## Using the strain along [100] under uniaxial stress to reach a target band gap for Pb2O3 (Cmcm)

Suppose we need the band gap of Pb2O3 (Cmcm) to be 0.86 eV, to within 0.01 eV. At which strain along [100] under uniaxial stress does that happen? Calculations with PBEsol in VASP can tell us. Before you choose, check which settings are available. The calculations exist only for -2, -1, 0, +1 and +2 %.

As a first run, we take 0 %. This gives 0.92 eV.
Since the result is too high and a single run cannot show the direction, we try -1 % next, which gives 0.98 eV.
From the last two runs, a linear estimate puts the target at roughly +1.0 %. We take +1 %, the nearest available setting, and obtain 0.86 eV.
We are now within the tolerance, which ends the search after three runs.

For reference, here are all the runs from this walkthrough, listed in the order they were carried out.

```
strain (%),band gap (eV)
0,0.92
-1,0.98
1,0.86
```